### The pressure at which MnFe6Co (Pmm2) reaches a target lattice parameter b

Which pressure gives MnFe6Co (Pmm2) a lattice parameter b of 4.8415 Å, within 0.0040 Å? We address this with PBEsol calculations in GPAW. Calculations are available only at 0, 4, 8, 12 and 16 GPa.

We begin with 12 GPa, which gives 4.8254 Å. The current result is too low. It is known that pressure usually shortens the lattice parameters. This points to 4 GPa, which yields 4.8626 Å. The last two runs define a straight line. This line meets the target at about 8.5 GPa. We use 8 GPa, the nearest available setting, and obtain 4.8435 Å. With this result inside the tolerance, the search stops.